# Selecting one of the crystals of space group Cmmm that contain iridium by its formation energy

The aim was to find, among 12 crystals of space group Cmmm that contain iridium, a crystal whose formation energy is 0.420 eV/atom to within 0.060 eV/atom. Each candidate was calculated separately using r2SCAN in VASP 6.6.1.

The table below gives the mean nearest-neighbour distance of the candidates, taken from earlier calculations.

| candidate | mean nearest-neighbour distance (Å) |
|---|---|
| AgIr | 2.722 |
| IrWO4 | 1.972 |
| Co3IrSi8 | 2.306 |
| CuIr | 2.573 |
| Al4CuPt2Ir | 2.597 |
| NiIr | 2.533 |
| Al3Ir5 | 2.593 |
| PtIr | 2.672 |
| IrRu3O8 | 1.944 |
| MnIr | 2.594 |
| NiIr2RuSi8 | 2.383 |
| IrRuO4 | 1.953 |

For crystals of space group Cmmm that contain iridium, previous results indicate that the mean nearest-neighbour distance and the formation energy tend to rise together: where the mean nearest-neighbour distance is larger, the formation energy is mostly higher as well. This informs the order of candidates.

The calculation for MnIr, the first candidate, gives -0.137 eV/atom.

Since the result is below the target, I chose a crystal with a larger mean nearest-neighbour distance, namely AgIr (2.722 Å), which gave 0.402 eV/atom.

This is the crystal in question, and the search ends after two runs.